This section asks what biaxial strain in the (001) plane brings the density of Al2O3 (C2/m) to 3.647 g/cm³. A tolerance of 0.010 g/cm³ applies, and the calculations use PET-MAD-S 1.6 in UPET. No settings other than -2, -1, 0, +1 and +2 % can be run.

The initial run is made at 0 % and gives 3.617 g/cm³. So far the value is too low. The relevant fact is that stretching a crystal usually lowers its density. Accordingly, -2 % is tried next. Its result is 3.728 g/cm³. A linear estimate based on the two most recent runs gives about -0.5 %. The nearest setting available is -1 %, and the result there is 3.672 g/cm³. A linear interpolation between the results for -1 % and 0 % reaches the target of 3.647 g/cm³ at about -0.5 %. That point lies between two available settings. Neither of them meets the tolerance. The closest result is 3.672 g/cm³, for -1 %.